ZnCdTe2 (R3m): adjusting biaxial strain in the (0001) plane to reach a set density

The density of ZnCdTe2 (R3m) should come to 5.31 g/cm³, within 0.01 g/cm³. The biaxial strain in the (0001) plane that achieves this is sought with PBE in VASP 6.6.1. At 0, +0.75, +1.5 and +2.25 % a run is possible, and at no other setting.

The first run, at 0 %, gives 5.48 g/cm³. So far the result is too high, and stretching a crystal usually lowers its density. That points to +1.5 %, which gives 5.37 g/cm³. Drawing a straight line through the last two results puts the target at about +2.32 %. The run at +2.25 %, the nearest setting, gives 5.31 g/cm³. Here the search ends, since the result is within the tolerance.

Below, each run from the text above appears in sequence.

| strain (%) | density (g/cm³) |
|---|---|
| 0 | 5.48 |
| 1.5 | 5.37 |
| 2.25 | 5.31 |